This search concerned the strain along [010] under uniaxial stress needed for ZrHfO4 (Pmmn) to reach a band gap of 4.048 eV, within 0.006 eV. The band gap was calculated with BLYP, using VASP 6.6.1. The calculations were restricted to the settings 0, +1, +2 and +3 %, and no other values were accessible.

Starting at 0 %, the first result was 4.169 eV.

At the outermost setting the value was too high. This left the settings on one side only, and of these +1 % was taken next. It gave 4.127 eV.

Drawing a straight line through the last two results placed the target near +2.9 %. The closest setting available was +3 %, and it gave 4.051 eV.

The result lay within the tolerance of the target, so the search for 4.048 eV was complete after three runs.